Calculations with PBE in VASP 6.6.1 are used to find the biaxial strain in the (001) plane at which the volume per atom of GeSnTe2 (Pm) equals 32.552 Å³ within 0.090 Å³. Runs are restricted to 0, +1, +2 and +3 %, and the search is confined to these settings.

Starting at 0 %, the result is 31.390 Å³. It is known that stretching a crystal usually gives it more volume. Because the current value is too low, the next run used +1 % and obtained 31.982 Å³. By a straight line through the last two runs, the target lies at about +2.0 %. Taking the nearest setting, +2 %, the result is 32.581 Å³. This is within the tolerance. The search is complete after three runs.